The target is a longitudinal speed of sound of 5.79 km/s for Si3Sn (P3m1), within 0.01 km/s. The setting to vary is the biaxial strain in the (0001) plane. Each run uses PBEsol in Quantum ESPRESSO. The choice of setting is limited to -2, -1, 0, +1 and +2 %.

The first run is at +1 %. It gives 5.86 km/s. Too high. One point cannot show the direction. We try 0 % and get 5.92 km/s.

The last two runs give a straight line. It reaches the target at about +2.2 %. We run at +2 %, the nearest setting, and get 5.79 km/s. This meets the target 5.79 km/s. No further runs are needed.